At which thickness of a film with (010) faces does the ionisation energy of In4AsP3 (Cm) equal 5.53 eV, within 0.01 eV? The question is answered by r2SCAN calculations in VASP. No settings other than 4.2, 6.3, 8.4 and 10.5 Å are accessible to calculation.

Starting at 6.3 Å, the calculation gives 5.62 eV. This value is too high, and a single run does not show which way to go. A second run is therefore made at 8.4 Å, giving 5.53 eV. This satisfies the tolerance. In total the search comprised two runs.